The question is at which pressure the density of RbAsF6 (R-3) reaches 4.13 g/cm³. A tolerance of 0.07 g/cm³ is allowed. Calculations with PBE in GPAW answer it. We can run the calculation at 0, 3, 6 and 12 GPa, and at no other setting.

We start at 0 GPa. The result is 3.12 g/cm³.

The value so far is too low. We know that pressure raises the density. The next setting is therefore 3 GPa. It gives 3.78 g/cm³.

From the last two runs, a straight line gives about 4.6 GPa. We take 6 GPa, the nearest setting. It returns 4.09 g/cm³.

This is close enough. The search is complete after three runs.

The runs are summarized in the following table. They appear in the order in which they were carried out.

| pressure (GPa) | density (g/cm³) |
|---|---|
| 0 | 3.12 |
| 3 | 3.78 |
| 6 | 4.09 |